The question here is which of 8 crystals of space group Cm has a minimum direct gap of 0.45 eV, to within 0.03 eV. I calculated the minimum direct gap of the candidates one after another with PBE, using VASP. Earlier calculations provide the mean nearest-neighbour distance for each of the candidates. These values are collected in the table below.

| candidate | mean nearest-neighbour distance (Å) |
|---|---|
| ScAl2GaSb4 | 2.72 |
| AlGa3S6 | 2.33 |
| Sb2Te2Se | 2.96 |
| Ti2Pt2SeS7 | 2.36 |
| Mg3Zn2CdO6 | 2.01 |
| Ge2Sn2Te3Se | 2.85 |
| Zn3CdTe2SeS | 2.51 |
| B4SbAsP2 | 2.01 |

Within crystals of space group Cm, earlier calculations show that the minimum direct gap mostly moves against the mean nearest-neighbour distance, such that a larger mean nearest-neighbour distance means a smaller minimum direct gap. The search followed this trend.

I started the search with Mg3Zn2CdO6, whose minimum direct gap came out as 1.37 eV. Since the result is above the target, the next candidate was Ge2Sn2Te3Se, with a larger mean nearest-neighbour distance of 2.85 Å. This gave 0.45 eV. This crystal is therefore the one I was looking for.